Which of 8 crystals of four elements has a formation energy of -1.7981 eV/atom, to within 0.0700 eV/atom? The formation energy is calculated for one candidate after another with SevenNet-l3i5 in SevenNet. Earlier calculations already provide volume per atom for all candidates, summarised in this table.

```
candidate,volume per atom (Å³)
Zn4SiGeO8 (P3m1),11.427
Co3Ru3WMo (Pm),13.188
ZrHfTi2O8 (I-4),10.939
K2Sn2CS (P3m1),25.708
ZrHf3TiN5 (Imm2),11.460
TaNb2VP4 (Cm),15.506
ZnCd5Se3S3 (P3m1),27.045
Al4CoNi2Cu (Pmmm),12.229
```

In earlier results for crystals of four elements, volume per atom and formation energy mostly rise together: a larger volume per atom goes with a higher formation energy. This guides the choice.

The search begins with Co3Ru3WMo, which gives -0.0665 eV/atom. Since the result is above the target, ZrHfTi2O8 is chosen next for its smaller volume per atom of 10.939 Å³. Its result is -3.2165 eV/atom. Joining the last two results by a straight line gives a volume per atom of about 11.952 Å³. Al4CoNi2Cu, with 12.229 Å³, is nearest among those left and yields -0.5641 eV/atom. Next, ZrHf3TiN5 is chosen, since its volume per atom of 11.460 Å³ lies nearest to the 11.629 Å³ given by a straight line through the last two results. It gives -1.7569 eV/atom. The search is complete after four runs, since this crystal meets the target.